The task was to find, by calculation with LDA in SIESTA, the biaxial strain in its plane at which Hg3AsSe4I (single layer) has a band gap of 2.07 eV within 0.01 eV. I should say that runs are possible at 0, +0.5, +1 and +2 % and at nothing in between.

The first run, at +1 %, gave 2.12 eV. This is above the target, but a single run doesn't show which way to move. A second run at 0 % gave 2.17 eV. The linear estimate from the two latest runs is about +2.00 %. At +2 %, the nearest setting available, the result was 2.08 eV. That meets the target within the tolerance, so there was no need to go further. In all, the search used three runs.

The table below lists every run from the steps above, in the order they were done.

```json
[
  {"strain (%)": 1, "band gap (eV)": 2.12},
  {"strain (%)": 0, "band gap (eV)": 2.17},
  {"strain (%)": 2, "band gap (eV)": 2.08}
]
```